This section determines, by calculation with rev-vdW-DF2 in VASP 6.6.1, the pressure that gives VGeSnC (R3m) a density of 6.23 g/cm³ to within 0.03 g/cm³. At settings other than 0, 2, 4 and 8 GPa, no runs could be done.

The calculation at 0 GPa serves as a starting point and gives 5.90 g/cm³. The current result is too low, and pressure raises the density. This fixes the side on which the next setting is chosen. At 2 GPa the calculation gives 6.08 g/cm³. A linear estimate from the last two results places the target near 3.7 GPa. The run is made at 4 GPa, the closest available setting, and yields 6.24 g/cm³. Since this value satisfies the tolerance, the search terminates after three runs.